At which pressure does AlIn2As2P (Cm) have a lattice parameter c of 5.7368 Å? Tolerance 0.0100 Å. Runs use PBE in GPAW. We can compute at 0, 2, 4 and 8 GPa and at no other settings.

At 2 GPa the value is 5.8857 Å.

The result is too high. From physics, pressure usually shortens the lattice parameters. So the search goes to 8 GPa. It gives 5.7380 Å. Close enough to 5.7368 Å. Search done after two runs.